**Search over share of W replaced by Mo for a wanted volume per atom of WN (WC type)**

At which share of W replaced by Mo does the volume per atom of WN (WC type) come to 10.269 Å³, within 0.010 Å³? Calculations with PET-OMat-S, run in UPET, are used to settle this. No runs can be made between the listed settings, which are 0, 25, 50, 75 and 100 %.

A first calculation at 0 % yields 10.366 Å³. With the starting setting at the edge of what is available and its result above the target, the search can only proceed in one direction. It moves to 25 %, where the calculation returns 10.311 Å³. The linear estimate from the last two runs is about 44 %. Taking the nearest available setting, 50 %, the calculation gives 10.265 Å³. With this, the target of 10.269 Å³ is met within the tolerance, and no further runs are needed.

Taken together, the runs described in this section are summarised below in the order in which they were made.

```
share replaced (%)  volume per atom (Å³)
0                                 10.366
25                                10.311
50                                10.265
```